Finding a crystal with a given volume per atom among crystals that contain tantalum

The search ran over 11 crystals that contain tantalum, looking for a volume per atom of 11.018 Å³ within 0.200 Å³. Candidates were calculated one after another with PET-OMat-S in UPET 0.3.1.

We already had the mean atomic mass for each candidate, as the table below shows.

```
candidate   structure  mean atomic mass (u)
TiTa2Si2       P4/mbm                 93.19
TaNb2W5C6          Pm                 97.00
Ta2OsW        Heusler                183.99
ScTaFe3Pt3      P-4m2                122.34
HfTaSi4          Pmma                 78.63
Hf3Ta5N8         Pmm2                 97.02
TaNbW2         P4/mmm                160.38
ScTaPb2O6       Fm-3m                 73.63
TaNb3N4          Imm2                 64.46
TaNb2Co3           Cm                 90.59
TiTaRe2          P4mm                150.31
```

Earlier work on crystals that contain tantalum had shown that a higher mean atomic mass mostly meant a larger volume per atom, so we chose accordingly.

The search began with HfTaSi4, at 15.719 Å³. The value was too high. Next came TaNb3N4, a crystal with a lower mean atomic mass (64.46 u), and it gave 10.884 Å³. This was the crystal we wanted, so we stopped there.